At which biaxial strain in its plane does the mean nearest-neighbour distance of PbSe (single layer) reach 2.817 Å, within 0.002 Å? Calculations with PBE in VASP are used to answer this question. Calculations are available only at the following settings: -1.2, 0, +1.2 and +2.4 %.

The first run, at 0 %, gives 2.829 Å. The value exceeds the target. Since one point alone gives no direction, a further run follows at +2.4 %, yielding 2.804 Å. Drawing a straight line through the last two points places the target near +1.2 %. The run is made at +1.2 %, the nearest possible setting, and returns 2.816 Å. This meets the target within the tolerance, and three runs were needed in all.